### A crystal with a chosen effective electron mass, picked from crystals that contain tin

This entry searches 13 crystals that contain tin for one with an effective electron mass of 0.886 mₑ, within 0.030 mₑ. Candidates are calculated one by one with mBJ in VASP. Geometries were not relaxed here. They were taken from a relaxation with r2SCAN.

The band gap of each candidate is known from earlier calculations. The table lists them.

| candidate | structure | band gap (eV) |
|---|---|---|
| HfSi2SnO8 | Cm | 4.5 |
| Tl2SnCl6 | Fm-3m | 3.2 |
| SrCaSn2O6 | P4/mmm | 3.4 |
| Mg2GeSnAs4 | I-4 | 1.4 |
| ZnCdSn2As2P2 | P1 | 0.9 |
| BaCaSn2O6 | Amm2 | 2.6 |
| HfSn3O8 | C222 | 4.4 |
| BaSr2Sn4PbO12 | I4/mmm | 2.7 |
| Ba3Ti2SnO9 | P4/mmm | 2.7 |
| Si2SnCO8 | Imm2 | 4.0 |
| BaSn2PbO6 | Amm2 | 2.7 |
| SnSiO4 | I-4 | 5.6 |
| Sr2SnO4 | I4/mmm | 4.5 |

Earlier results for crystals that contain tin show that a larger band gap mostly goes with a larger effective electron mass. This guides the choice.

The search starts with Si2SnCO8. The result is 0.415 mₑ. Too low, so the search moves to a larger band gap. SnSiO4 has 5.6 eV and gives 0.863 mₑ. This is the crystal searched for. The search ends.